This entry records a search for the thickness of a film with (10-10) faces at which Nb2AlC (P6_3/mmc) attains a work function of 4.02 eV to within 0.01 eV, using PBE in the unnamed code. Calculations for this entry are available only at 5.4, 8.1, 10.8 and 13.5 Å.

A first calculation at 5.4 Å returns 4.28 eV.

Too high at the extreme setting, so the next run moves inward. At 10.8 Å the result is 4.02 eV.

The value is close enough to the target of 4.02 eV, which ends the search after two runs.